The aim is a minimum optical phonon frequency of 98.3 cm⁻¹ for P (single layer), within 0.7 cm⁻¹. The strain along a shortest lattice vector under uniaxial stress required is searched for with PBEsol in CP2K. No settings other than -0.8, 0, +0.8 and +1.6 % were considered in the runs.

The search is started at 0 %, which gives 107.4 cm⁻¹. The value exceeds the target, but the direction of change cannot be told from a single run. A further run at -0.8 % gives 111.3 cm⁻¹. From the last two runs, a straight line suggests about +1.87 %. The closest setting available is +1.6 %, which yields 97.8 cm⁻¹. With this, the tolerance is satisfied. In total, three runs were made.

The runs are summarised in the following table, in the order in which they were carried out.

| strain (%) | min. optical phonon at Γ (cm⁻¹) |
|---|---|
| 0 | 107.4 |
| -0.8 | 111.3 |
| 1.6 | 97.8 |